Pressure required for a given lattice parameter a of SnPbTeS (R3m)

For SnPbTeS (R3m), the pressure is sought at which the lattice parameter a equals 4.32 Å within 0.01 Å. All runs use rev-vdW-DF2 in VASP. The data cover the settings 0, 1.5, 3, 4.5 and 6 GPa and no others.

The first run, at 0 GPa, gives 4.36 Å. Given that pressure usually shortens the lattice parameters, and that the present result is too high, the search continues with 3 GPa. The value there is 4.29 Å. On a straight line through the previous two results the target falls at about 1.7 GPa. Running at 1.5 GPa, the nearest setting, gives 4.32 Å. The search is complete after three runs, since the result lies within the tolerance.